The question here is which of 12 crystals that contain vanadium has a transverse speed of sound of 5.75 km/s, within 0.10 km/s. We calculate the transverse speed of sound one candidate at a time, with r2SCAN in VASP 6.6.1.

Here is the volume per atom for each candidate, as found in earlier calculations.

```
candidate	volume per atom (Å³)
VGa (P4/mmm)	13.735
VMo (CsCl type)	14.335
ZrV3C4 (Pm-3m)	10.034
VIr (P4/mmm)	13.713
VSe (WC type)	15.450
VNi4Mo (Pmmm)	11.611
V2Cd2O7 (C2/m)	14.184
NbV3C4 (Pm-3m)	9.614
VPdPt (Pmmm)	14.287
VNiSi (half-Heusler)	13.471
Ti3VN4 (Pm-3m)	9.426
V3Mo (Fm-3m)	13.839
```

In earlier results for crystals that contain vanadium, the transverse speed of sound was mostly lower where the volume per atom was larger. We use that to pick the next candidate.

For VIr, the first candidate, we get 2.93 km/s. Below target. Going to a smaller volume per atom, we calculate Ti3VN4 (9.426 Å³) and get 5.78 km/s. This crystal meets the target within the tolerance. The search took two runs in total.